Using the unnamed code with HISS, several runs were made to find the thickness of a film with (010) faces at which CdSiN2 (Pna2_1) has an electron affinity of 3.314 eV, allowing a difference of 0.006 eV. For the relaxation of the crystal structures, HSE06 was used, a different method from the one behind these values. Only a fixed set of settings is available for the runs, namely 6.7, 10, 13.3 and 16.7 Å.

The first run, at 6.7 Å, gives 3.373 eV.

Since the first result was too high and it came from the setting at the very end of the range, the search had to move in the only direction left. This led to 13.3 Å, which gave 3.271 eV.

With the target between the results for 6.7 Å and 13.3 Å, the setting 10 Å is tried next. It gives 3.317 eV.

This meets the target of 3.314 eV within the tolerance, and the search ends.